Take Ga4Se3S (P3m1). Which biaxial strain in the (0001) plane gives it an effective electron mass of 0.448 mₑ, to within 0.001 mₑ? We'll find out by running LDA in GPAW. We didn't relax the structures in this step. They'd been relaxed with r2SCAN+D3(BJ) before. Runs are possible at -4.5, -3, -1.5 and 0 %. That's the full list.

The first run is at 0 %, and it gives 0.158 mₑ. Too low at the extreme setting. So we can drop that end and look only the other way. -3 % is next. The result is 0.445 mₑ.

We're closer, but not there yet. Keep going, to -4.5 %. That gives 0.448 mₑ. That is within the tolerance. We stop here.